## Which of the crystals that contain nitrogen meets a target formation energy?

This study searches 11 crystals that contain nitrogen for a formation energy of -1.0064 eV/atom within 0.0800 eV/atom. Each candidate is evaluated in turn with PBEsol as implemented in VASP 6.6.1. The table below gives the volume per atom of each candidate, taken from previous calculations.

```
candidate,structure,volume per atom (Å³)
KN3,P4/mmm,17.073
KAu3IN,P3m1,26.849
TaNb2CN2,P-6m2,10.841
Al2Ga3InAs3N3,P31m,16.938
AlCuBrN,R3m,16.403
Sc2Al2GaInN6,P1,10.254
ZrN,rock salt,11.809
Sc3AlGa3N7,Cm,10.127
LuN,P6_3/mmc,15.248
Zr2HfCN2,Imm2,11.962
Al2GaInN4,P3m1,11.885
```

Earlier results for crystals that contain nitrogen indicate that those with a larger volume per atom mostly also have a higher formation energy, and this trend guides the choice of candidates. The first candidate, Al2GaInN4, gives a formation energy of -0.8433 eV/atom. Since the result lies above the target, the next candidate should have a smaller volume per atom. The choice is TaNb2CN2 (10.841 Å³), giving -1.0200 eV/atom. As this matches the target within the tolerance, the crystal sought has been found and the search terminates.